Target mean nearest-neighbour distance: candidates among crystals of four elements

Among 10 crystals of four elements, we look for a mean nearest-neighbour distance of 2.4420 Å within 0.0300 Å, calculating one candidate after another with PBE in VASP 6.6.1.

The table below lists the mean atomic mass of each candidate, which is already known:

| candidate | structure | mean atomic mass (u) |
|---|---|---|
| GaIn2Sb2P | C2/m | 95.6 |
| Zr4Pt3RuSi4 | Pm | 97.0 |
| CeSc2PbO6 | R32 | 53.3 |
| Cd2WGeO6 | R3 | 57.7 |
| Na2NbCuO4 | P-6m2 | 33.3 |
| Ta2Nb2CN3 | P3m1 | 75.2 |
| Al8Sb3As2P3 | P3m1 | 51.5 |
| NaCuPdH4 | I-4m2 | 28.1 |
| FeCo3Ni3Pd | P4mm | 64.4 |
| CsK3Ag2Bi2 | Pm | 110.5 |

For crystals of four elements, earlier results link a higher mean atomic mass to a larger mean nearest-neighbour distance in most cases. Candidates are picked with this in mind.

Starting with NaCuPdH4, we obtain 1.8405 Å. The result falls short of the target. We move to a higher mean atomic mass and take FeCo3Ni3Pd (64.4 u), which yields 2.5071 Å. From the last two results, a linear estimate points to a mean atomic mass of roughly 60.9 u. Among those left, Cd2WGeO6 is closest with 57.7 u. It returns 2.0324 Å. The search ends without a match. From the results so far and the rule that guided the search, the wanted crystal should have a mean atomic mass between 57.7 u and 64.4 u, but none of the untried candidates lies in that range. The closest result was that of FeCo3Ni3Pd, at 2.5071 Å.